At which biaxial strain in the (0001) plane does the mean nearest-neighbour distance of In4Sb3P (P3m1) reach 2.703 Å, within 0.002 Å? Calculations with PBEsol in Quantum ESPRESSO 7.5 answer this. The available settings are limited to -1.6, -0.8, 0, +0.8 and +1.6 %.

The first run, at 0 %, gives 2.713 Å.

So far the value is too high. It is known that stretching a crystal usually moves its atoms apart. This points to -0.8 % as the next setting. The result is 2.703 Å. This is within the tolerance of the target. The search ends with two runs in total.